The task is to find the biaxial strain in the (0001) plane at which ScAuO2 (P6_3/mmc) has a density of 7.700 g/cm³, give or take 0.020 g/cm³. We use PET-OMat-S in UPET 0.3.1 and try one setting after another. Only -1.5, 0, +1.5 and +3 % are available as settings for the runs, and any answer must be chosen from among them.

A first run at 0 % gives us 8.010 g/cm³. With a value that is too high, we can use what physics tells us to pick the next setting. In this case stretching a crystal usually lowers its density, which points toward +1.5 %, and that setting gives 7.849 g/cm³. If we draw a straight line through the two most recent results, it meets the target near +2.9 %. We therefore run at +3 %, the closest available setting, and get 7.696 g/cm³. That result is close enough to the target, 7.700 g/cm³, and the search ends after three runs.